**Which of the crystals that contain gold has the wanted longitudinal speed of sound**

We look for a longitudinal speed of sound of 4.4 km/s, within 0.1 km/s, among 9 crystals that contain gold. The candidates are calculated one after the other with PBE, run in VASP.

Earlier calculations provide a useful starting point. The table lists the mean nearest-neighbour distance of every candidate.

```
candidate           mean nearest-neighbour distance (Å)
AuPt (R-3m)                                       2.848
InAuPdPt (Pmm2)                                   2.849
MnAu (CsCl type)                                  2.770
InAuP2 (P-4m2)                                    2.470
Ta3Au (Pm-3n)                                     2.697
Cu3Au (Cu3Au type)                                2.674
Co3Au (Cu3Au type)                                2.618
AgAu (WC type)                                    2.936
CdAu (WC type)                                    2.928
```

In earlier results for crystals that contain gold, crystals with a larger mean nearest-neighbour distance mostly show a lower longitudinal speed of sound. The choice of candidate follows this trend.

The first candidate is MnAu, which gives 3.6 km/s. The value is below the target. We therefore choose Co3Au, which has a smaller mean nearest-neighbour distance of 2.618 Å, and obtain 5.0 km/s. A linear estimate from the last two results points to a mean nearest-neighbour distance of about 2.683 Å. Among the remaining crystals, Cu3Au is closest at 2.674 Å, and it yields 4.1 km/s. The search ends here without a match. Judging by the results so far and the rule that guided the search, the wanted crystal should have a mean nearest-neighbour distance between 2.618 Å and 2.674 Å. None of the untried candidates falls in that range. The closest result came from Cu3Au, at 4.1 km/s.